Candidates for a given longitudinal speed of sound among crystals of space group I-42d

The question addressed is which of 9 crystals of space group I-42d has a longitudinal speed of sound of 5.334 km/s, within 0.100 km/s. The longitudinal speed of sound is calculated one candidate at a time with PET-OMat-S in UPET.

Known values of the mean atomic mass are available for every candidate, as listed here.

```
candidate,mean atomic mass (u)
ZnGeAs2,72.0
ZnGeP2,50.0
ZnSiSb2,84.2
ZnGeN2,41.5
ZnSiAs2,60.8
LiAlS2,24.5
LiInS2,46.5
ZnGeSb2,95.4
GaAgTe2,108.2
```

The selection is guided by a trend seen in earlier results for crystals of space group I-42d: where the mean atomic mass is higher, the longitudinal speed of sound is mostly lower.

A first calculation was made for ZnGeAs2, giving 4.606 km/s. To bring the result up, a candidate with a lower mean atomic mass is needed. The next calculation is for ZnSiAs2, with a mean atomic mass of 60.8 u, and gives 5.266 km/s. The result matches the target, 5.334 km/s, and this crystal is accepted. The search is completed after two runs.